**The shear modulus of MgGeO3 (R-3) as a function of pressure**

The question here is which pressure gives MgGeO3 (R-3) a shear modulus of 105 GPa, within 1 GPa, and we settled it with PBEsol calculations in VASP. The available runs are restricted to 0, 4, 8 and 12 GPa, and intermediate settings were not computed.

Starting at 12 GPa, we obtain 115 GPa.

With the first run at an extreme setting giving too high a value, there was only one way to go, and 4 GPa was run next, giving 105 GPa. That is close enough to the target, 105 GPa, and the search stops here after two runs.